We look for the pressure that gives Ca3WO6 (R-3) a lattice parameter a of 9.169 Å, to within 0.010 Å, using PBEsol in SIESTA 5.4.2. The only settings we can calculate are 0, 4, 8 and 16 GPa.

First run at 0 GPa: 9.339 Å. So far the value is too high, and pressure usually shortens the lattice parameters. This points to 4 GPa as the next setting. It gives 9.251 Å. Drawing a straight line through the last two points puts the target near 7.7 GPa. At 8 GPa, the nearest option, we obtain 9.173 Å. This is within the tolerance, so the search stops here.